This search looked among 13 crystals that contain nitrogen for one with an elastic constant C33 of 230.42 GPa, within 10.00 GPa, calculating one candidate after another with SevenNet-0+D3(BJ) in SevenNet 0.13.0.

Values of the volume per atom from earlier calculations are given below for all candidates.

| candidate | structure | volume per atom (Å³) |
|---|---|---|
| Ca2NCl | P-3m1 | 18.8 |
| SrTaNO2 | P4mm | 13.4 |
| Ca2HN | P-3m1 | 15.9 |
| Zr2N2O | I4/mmm | 18.0 |
| ScAlInN3 | P3m1 | 10.8 |
| Y3ScAl4In4N12 | P3m1 | 11.6 |
| GaAlN2 | P3m1 | 10.9 |
| ZnGeN2 | R3m | 11.7 |
| AlGa3In2N6 | P3m1 | 12.7 |
| NbSbN2Cl2 | R3m | 17.9 |
| YScGaN3 | P3m1 | 11.7 |
| ScAl6InN8 | R-3m | 9.1 |
| YScN2 | P4/mmm | 13.0 |

For crystals that contain nitrogen, a larger volume per atom had mostly gone with a lower elastic constant C33 in earlier results, and this was used to decide which candidate to try.

The search began with YScGaN3, which gave 349.08 GPa.

The value was above the target. A larger volume per atom was needed, and SrTaNO2, at 13.4 Å³, gave 228.49 GPa.

This one fell within the tolerance and was taken as the result of the search for 230.42 GPa.